**Which of the crystals that contain phosphorus reaches a given bulk modulus**

The runs below search 11 crystals that contain phosphorus for one whose bulk modulus is 94.89 GPa, allowing 3.00 GPa either way. Each run covers one candidate and uses PET-OMAD-S in UPET.

The table below lists the mean nearest-neighbour distance of each candidate, taken from earlier calculations.

```
candidate            mean nearest-neighbour distance (Å)
Ga4Cu2P2SeS3 (C2)                                 2.3052
Ga4In2SbAs3P2 (P1)                                2.4328
GaInSbP (Pmm2)                                    2.5133
Al3Ga3Sb2As2P2 (Pm)                               2.4396
GaIn5As3P3 (Cm)                                   2.5185
GaInB6P4N4 (Cm)                                   1.6861
AlTlAsP (P3m1)                                    2.4906
Ga4In2As3P3 (Cm)                                  2.4255
Nb4As3P (Cm)                                      2.5524
Sr2PI (R-3m)                                      3.1123
Ga5AsP2N2 (R3m)                                   2.1324
```

Among crystals that contain phosphorus, earlier results suggest that the bulk modulus mostly falls as the mean nearest-neighbour distance rises. The search uses this to choose the next candidate.

Ga4In2As3P3 is calculated first, with a result of 65.70 GPa.

Too low, so the next choice is Ga4Cu2P2SeS3, whose mean nearest-neighbour distance is smaller (2.3052 Å). The result is 78.88 GPa.

A linear estimate from the last two results places the target near a mean nearest-neighbour distance of 2.1591 Å. The closest remaining candidate is Ga5AsP2N2, at 2.1324 Å. It gives 96.30 GPa.

The search stops here, since this crystal is the one that was looked for.